The task is to pick from 10 crystals that contain oxygen one whose minimum direct gap is 4.4 eV, to within 0.1 eV. I run HSE06 calculations in VASP for one candidate after another. I did not relax the structures again, as this had been done beforehand with PBEsol.

The mean atomic mass of each candidate is already known and listed below.

```
candidate   structure  mean atomic mass (u)
YNbO4            P2/c                  41.0
CdCO3            R-3c                  34.5
Sr2VInO6        Fm-3m                  43.7
Ba2SrSn3O9     P4/mmm                  57.5
TiSiO4           P2_1                  23.3
LaCuSeO        P4/nmm                  74.4
HfSi2GeO8        Cmm2                  36.3
ZrSnO4             C2                  45.7
Mg2TiSnO6          R3                  31.1
Ca2InSbO6      P4/mmm                  41.3
```

Earlier results for crystals that contain oxygen show that those with a higher mean atomic mass mostly have a smaller minimum direct gap. I use this to choose the next candidate.

I begin with HfSi2GeO8 and get a minimum direct gap of 4.6 eV.

The result is above the target. Next I try YNbO4, whose mean atomic mass is higher (41.0 u), and obtain 5.3 eV.

This is against the rule of thumb: YNbO4 lies further from the target. Other factors besides the mean atomic mass matter, so I keep searching. To bring the value down I need a higher mean atomic mass, so I calculate Ba2SrSn3O9 (57.5 u) and find 3.3 eV.

A linear estimate from the last two results gives a mean atomic mass of about 48.4 u. The closest remaining candidate is ZrSnO4 (45.7 u), which yields 4.4 eV.

The result is within the tolerance, so this is the crystal I wanted.